# Share of Br replaced by Cl as a route to a target lattice parameter a in CsLiBr2 (P4/nmm)

This search looks for the share of Br replaced by Cl at which the lattice parameter a of CsLiBr2 (P4/nmm) equals 4.950 Å, to within 0.010 Å. All runs are done with PBE in VASP. The search is limited to the settings 0, 25, 50, 75 and 100 %, since runs are possible there and nowhere else.

The first setting is 50 %, and it gives 5.154 Å. The value lies above the target. Since the direction is not yet known, a second run follows at 75 %. It gives 5.049 Å. By a linear estimate from the last two runs, the target lies at about 99 %. The next run uses the nearest setting, 100 %, and gives 4.946 Å. That meets the target within the tolerance, so the search finishes with three runs.

Below is a summary of all the runs, kept in the order in which they were done.

| share replaced (%) | a (Å) |
|---|---|
| 50 | 5.154 |
| 75 | 5.049 |
| 100 | 4.946 |